CaF2 (fluorite): adjusting biaxial strain in the (001) plane to reach a given volume per atom

The aim is to find the biaxial strain in the (001) plane at which CaF2 (fluorite) has a volume per atom of 14.10 Å³ to within 0.03 Å³, using PET-OMat-S+D3(BJ) in UPET. The settings open to us are limited to -1, 0, +1 and +2 %.

Starting at -1 %, we obtain 13.49 Å³.

Because stretching a crystal usually gives it more volume, a result that is too low calls for a move towards 0 %. That run gives 13.69 Å³.

Linearly, the target should lie near +2.1 %. The closest setting available is +2 %, and it gives 14.09 Å³.

This is close enough to 14.10 Å³, and the search ends after three runs.